Selection of crystals that contain gadolinium by formation energy

This entry searches 11 crystals that contain gadolinium for a formation energy of −2.1628 eV/atom, allowing a deviation of 0.1000 eV/atom. Each candidate is calculated separately with SevenNet-l3i5 in SevenNet 0.13.0. Previous calculations have established the volume per atom of all candidates. The values are collected in the table that follows.

| candidate | volume per atom (Å³) |
|---|---|
| GdY2Fe9 (R3m) | 15.417 |
| Gd2PSe (R-3m) | 24.453 |
| GdGaO3 (R3c) | 11.832 |
| GdAl3Cu (I4mm) | 18.475 |
| Gd2O3 (C2/m) | 14.768 |
| Gd2I2NCl (P-4m2) | 26.875 |
| KGdSeO (R3m) | 22.772 |
| GdScO3 (Pnma) | 12.799 |
| Gd8SeS3O8 (P-3m1) | 17.609 |
| GdYTe2 (P-6m2) | 30.185 |
| GdNbSe4 (C2/c) | 25.623 |

The selection is guided by a trend found earlier for crystals that contain gadolinium: those with a larger volume per atom tend to have a higher formation energy.

The first calculation concerns Gd2O3, and the result is −3.4510 eV/atom. As the result falls short of the target, the next candidate should have a larger volume per atom. KGdSeO, with 22.772 Å³, gives −2.1380 eV/atom. The search thus ends with this crystal, whose value matches the target of −2.1628 eV/atom within the tolerance.